Using PBEsol in GPAW, we search for the share of S replaced by Se at which the density of NaYS2 (R-3m) comes to 4.433 g/cm³, allowing a deviation of 0.040 g/cm³. The calculations cover only the settings 0, 33.3, 50, 83.3 and 100 %.

The search opens with a run at 100 %. It yields 4.507 g/cm³. With the first run at the outermost setting and its value too high, all remaining settings lie on a single side. The calculation therefore continues with 50 %, which yields 3.948 g/cm³. The target lies between the results at 50 % and at 100 %, so we run next at 83.3 %, between the two. It gives 4.328 g/cm³. The settings 83.3 % and 100 % are neighbours, and the target 4.433 g/cm³ lies between their results, yet neither result falls within the tolerance. The closer of the two is 100 %, with 4.507 g/cm³. A straight line between the two results reaches the target at about 93 %.